Finding the biaxial strain in the (100) plane at which GaCuSeS (Cc) reaches a target strain normal to the plane

In this protocol the biaxial strain in the (100) plane is varied until the strain normal to the plane of GaCuSeS (Cc), calculated with PET-MAD-S 1.6 in UPET, matches 0.9 % within 0.2 %. Only the settings -2.4, -1.2, +1.2 and +2.4 % are admissible in the runs, which means that the search proceeds over these values alone.

The search opens with a run at +2.4 %, which gives -1.5 %.
As the current result is too low and a crystal that is stretched in a plane usually gets thinner across it, the search continues on the side this indicates, with -1.2 %. That run gives 0.9 %.
With this value inside the tolerance, the search is complete after two runs.